Locating a crystal with a chosen mean nearest-neighbour distance among crystals that contain sulfur

Among 14 crystals that contain sulfur, we look for one with a mean nearest-neighbour distance of 3.038 Å, within 0.030 Å, calculating the mean nearest-neighbour distance with PET-OMat-S in UPET 0.3.1 for one candidate at a time.

We start from the mean atomic mass, known in advance for all candidates:

| candidate | structure | mean atomic mass (u) |
|---|---|---|
| Ge2Sn2TeS3 | Pmmm | 76 |
| CrMoC2S2 | P2/m | 39 |
| ZrMoS5 | I4mm | 50 |
| Cu3AsSeS3 | R3m | 55 |
| Pb3TeSeS | P3m1 | 143 |
| LaCrSO2 | P4/mmm | 51 |
| ZrWSn2Se4S4 | C2/m | 80 |
| Pb6TeSe2S3 | P2/m | 135 |
| Cs2S3 | Cmc2_1 | 72 |
| Fe2SbAsS2 | P2_1 | 62 |
| Pb2SeS | Pmmn | 131 |
| LaMgNi2S6 | Fm-3m | 47 |
| ZrS | P4/nmm | 62 |
| MnCdS2 | P3m1 | 58 |

Among crystals that contain sulfur, a higher mean atomic mass has mostly gone together with a larger mean nearest-neighbour distance in earlier results. This trend guides which candidate we try next.

Calculating LaMgNi2S6 first, we find a mean nearest-neighbour distance of 2.443 Å. The value lies below the target, so we move to Pb6TeSe2S3, whose higher mean atomic mass of 135 u should help. It gives 3.069 Å. A linear estimate from the two latest results points to a mean atomic mass around 131 u, and Pb2SeS (131 u) is the nearest candidate still left. It gives 3.019 Å. This is within the tolerance of the target value, so this crystal is the one we were looking for, found after three runs.